## Si3Ge3N8 (Cc): finding the pressure that gives the wanted band gap

The task is to find the pressure that brings the band gap of Si3Ge3N8 (Cc) to 4.330 eV, within 0.040 eV. Calculations with r2SCAN in GPAW answer it. At present the workflow accepts just the settings 0, 5, 10 and 20 GPa.

The first run, at 0 GPa, gives 4.081 eV. Because the first run starts at the end of the available range and falls short of the target, the search continues only on the remaining side. Setting 10 GPa follows and yields 4.522 eV. Drawing a straight line through the last two results, we expect the target at about 5.6 GPa. The closest setting we can use is 5 GPa, which gives 4.314 eV. The value is close enough to 4.330 eV, so no further runs follow.